For YAl2InN4 (Pmmm), we want the pressure that gives a lattice parameter b of 4.5032 Å within 0.0030 Å. Calculations with PET-OMat-S in UPET 0.3.1 settle this. Runs are possible only at the following settings: 0, 2.5, 5 and 7.5 GPa.

We start at 0 GPa and obtain 4.5668 Å. So far the result is too high, and pressure usually shortens the lattice parameters. That points to 2.5 GPa as the next setting. It gives 4.5450 Å. From the last two runs, a linear estimate places the target at about 7.3 GPa. At 7.5 GPa, the nearest available setting, we obtain 4.5046 Å. This meets the target of 4.5032 Å within the tolerance, so no further runs are needed. In total the search took three runs.